### Identification of a crystal with a target ionisation energy among films with (100) faces

Calculations with LDA in VASP 6.6.1 are used to search 9 films with (100) faces for one with an ionisation energy of 4.5 eV, within 0.1 eV. Only one candidate is calculated at a time. The geometries were taken from an earlier relaxation carried out with r2SCAN.

The following values of the band gap are available from earlier calculations.

| candidate | crystal structure | film | band gap (eV) |
|---|---|---|---|
| Sr2TiSnO6(100) | I4/m | 11.2 Å | 2.666 |
| ScTaO4(100) | I-4m2 | 3.9 Å | 4.067 |
| Ga3As2P(100) | I-4m2 | 4.0 Å | 1.500 |
| Zn3Se2S(100) | Cmc2_1 | 17.6 Å | 1.731 |
| SiGe(100) | Iba2 | 10.2 Å, H-capped | 0.210 |
| InI(100) | Cmcm | 4.7 Å | 2.032 |
| Sr2ZrTiO6(100) | I4/m | 11.2 Å | 2.917 |
| Cd2TeSe(100) | Pmn2_1 | 8.9 Å | 1.256 |
| HfNbO4(100) | P-42_1m | 9.6 Å | 0.434 |

The selection is guided by earlier results for films with (100) faces, in which a larger band gap mostly accompanies a higher ionisation energy.

Sr2TiSnO6(100) is calculated first. The result is 6.6 eV. The value lies above the target. A candidate with a smaller band gap is therefore needed, and SiGe(100), with 0.210 eV, is calculated, giving 4.3 eV. If the last two results are joined by a straight line, the target corresponds to a band gap of roughly 0.424 eV. Among those not yet calculated, HfNbO4(100) (0.434 eV) is nearest, and the result is 4.8 eV. On the basis of the results obtained and the rule used to guide the search, the required crystal is expected to have a band gap between 0.210 eV and 0.434 eV. None of the candidates not yet calculated falls within this interval. The closest value found is that of SiGe(100), 4.3 eV, and the search is therefore ended after three runs.